Volume per atom of TaVSe5 (Pm) as a function of biaxial strain in the (001) plane

The volume per atom of TaVSe5 (Pm) was to be brought to 28.0 Å³, within 0.1 Å³, by choice of the biaxial strain in the (001) plane. The runs used PBE+D3(BJ) in VASP. No runs were possible between or beyond the listed settings, which were -1, 0, +1 and +2 %.

The run at 0 % came first and gave 27.5 Å³.
The result up to this point was too low, and stretching a crystal usually gives it more volume. The search therefore went on with +1 %, which gave 28.0 Å³.
This was close enough to 28.0 Å³, and the search was closed after two runs.